### Controlling the net spin moment per atom of Co (fcc) with the share of Co replaced by Pt: a worked exercise

Our target is a net spin moment per atom of 1.62 μB for Co (fcc), with a tolerance of 0.05 μB. The quantity to vary is the share of Co replaced by Pt. Calculations are done with PBEsol+SOC in VASP. Before these calculations, all structures had been relaxed with r2SCAN. The allowed settings are 0, 12.5, 50 and 87.5 %, and no others.

A first calculation at 12.5 % yields 1.49 μB.

This is too low. One run alone does not tell us which way to go, so we try 0 %. It gives 1.62 μB.

That is close enough to 1.62 μB. No further run is needed.